Which of 11 crystals of three elements has a longitudinal speed of sound of 5.04 km/s, within 0.20 km/s? To find out, I calculated the longitudinal speed of sound with PBEsol in GPAW for one candidate after another. The table below lists the mean nearest-neighbour distance of each candidate, taken from earlier calculations.

```
candidate,structure,mean nearest-neighbour distance (Å)
ZrTiO4,R-3m,2.088
LuYCu2,Heusler,2.931
Zn6TeS5,P31m,2.342
Zr3VC4,Pm-3m,2.276
Al2PN,R3m,2.032
NaMnH3,cubic perovskite,2.000
Li2MgAg3,P-3m1,2.719
TiTaGe2,P4mm,2.649
Tl2BrCl,R-3m,3.190
Cs2PtF6,Fm-3m,2.220
CsCdF3,cubic perovskite,2.413
```

Earlier results show that, among crystals of three elements, a larger mean nearest-neighbour distance mostly goes with a lower longitudinal speed of sound. This guided which candidate I tried next.

For the first candidate, Zr3VC4, I obtained 8.53 km/s. Too high. I picked LuYCu2 next, with a larger mean nearest-neighbour distance of 2.931 Å, and obtained 4.05 km/s. A straight line through the last two results puts the target at a mean nearest-neighbour distance of about 2.786 Å. Of the candidates left, Li2MgAg3 comes nearest with 2.719 Å, and it gave 3.59 km/s. Here Li2MgAg3 went the wrong way, contrary to the rule of thumb. Clearly more than the mean nearest-neighbour distance matters, and I went on from there. Since the result was too low, the next candidate needed a smaller mean nearest-neighbour distance. I chose CsCdF3, with 2.413 Å, and got 4.19 km/s. Since the result was too low, the next candidate needed a smaller mean nearest-neighbour distance. I chose Zn6TeS5, with 2.342 Å, and got 5.01 km/s. With this result within the tolerance, the search is over after five runs, and this is the crystal I was after.